### Searching crystals of space group P-3m1 for a target Drude plasma energy

The aim was to find, among 14 crystals of space group P-3m1, a crystal whose Drude plasma energy equals 7.5 eV to within 0.2 eV. Each candidate was calculated in turn using r2SCAN in the unnamed plane-wave code. The table below gives the Fermi velocity of every candidate as known from previous calculations.

```
candidate  mean Fermi velocity (×10⁵ m/s)
TiAl2                                3.98
TiTaN2                               3.50
AuPdSn2                             10.19
AuRhSn2                              8.66
NiCuSn2                              9.03
Hf2CO                                3.69
CuPdSn2                             10.67
RuMo                                 4.59
Hf2PC                                3.62
AgPdSn2                             10.18
TiAg                                 2.34
VMoC2                                3.02
TiAl                                 3.98
HfNbC2                               5.83
```

In previous work on crystals of space group P-3m1, crystals with a higher Fermi velocity were found for the most part to have a higher Drude plasma energy. This observation informed the order in which candidates were examined.

NiCuSn2 was calculated first, with a Drude plasma energy of 7.1 eV. Since the value was too low, AgPdSn2 was calculated next, its Fermi velocity of 10.18 ×10⁵ m/s being higher. The result was 7.0 eV. The result for AgPdSn2 moved away from the target, contrary to the rule of thumb, which indicates that the Fermi velocity is not the only factor. The search was nevertheless continued. To raise the value, a candidate with a higher Fermi velocity was selected. CuPdSn2, with 10.67 ×10⁵ m/s, gave 7.4 eV. As the value lies within the tolerance, this is the crystal sought, found after three runs.